**A search among films that contain aluminium for a given ionisation energy**

To identify which of 11 films that contain aluminium has an ionisation energy of 6.95 eV, within 0.08 eV, candidates are calculated singly with HSE06 in VASP 6.6.1. For each candidate, the band gap from previous calculations is given in the table below.

| candidate | crystal structure | film | band gap (eV) |
|---|---|---|---|
| Li3AlGa2O6(010) | Cm | 4.6 Å | 3.95 |
| AlSiP3(001) | Pnma | 6.1 Å | 1.89 |
| Al2BAs3(010) | Imm2 | 22.8 Å | 1.30 |
| AlCu2BS4(100) | I-4 | 10.1 Å | 1.80 |
| AlInAs2(11-20) | P3m1 | 12.4 Å | 1.78 |
| AlBPN(11-20) | P3m1 | 9.5 Å | 2.42 |
| ZnAlNO(100) | Pca2_1 | 13.7 Å | 3.02 |
| Al4Sb2AsP(010) | Cm | 10.4 Å | 1.27 |
| AlWO4(110) | C2/m | 4.8 Å | 2.20 |
| Al2Ga3SbP4(11-20) | R3m | 7.9 Å | 1.55 |
| GaAlSb2(110) | I-42d | 17.4 Å | 1.18 |

As a guide, earlier data on films that contain aluminium show that the ionisation energy is mostly higher for those whose band gap is larger. The calculation for Al2BAs3(010), chosen first, gives an ionisation energy of 5.04 eV. Too low. Moving to a larger band gap, the next candidate is Li3AlGa2O6(010) (3.95 eV), with a result of 7.22 eV. The value lies above the target, so AlBPN(11-20), whose band gap is smaller at 2.42 eV, is calculated next. It gives 5.47 eV. With the result too low, the search turns to a larger band gap. ZnAlNO(100), with 3.02 eV, gives 6.19 eV. Outcome of the screening: no match. Expected range of band gap, from the results and the search rule: 3.02 eV to 3.95 eV. Untried candidates in that range: none. Closest computed value: 7.22 eV, for Li3AlGa2O6(010).